## Adjusting the biaxial strain in the (11-20) plane to set the density of Al2Ga3InN6 (P3m1)

This section describes a search: at which biaxial strain in the (11-20) plane does the density of Al2Ga3InN6 (P3m1) come to 5.538 g/cm³, within 0.010 g/cm³? The calculations were done with PBEsol, using VASP. Keep in mind that calculations can be run only at -1, 0, +1 and +2 %, so the answer has to be one of these settings.

At 0 %, the first calculation gives 5.461 g/cm³. The result so far is too low, and stretching a crystal usually lowers its density. On that basis the search continues with -1 %, which returns 5.532 g/cm³. Since this is within the tolerance, we stop here.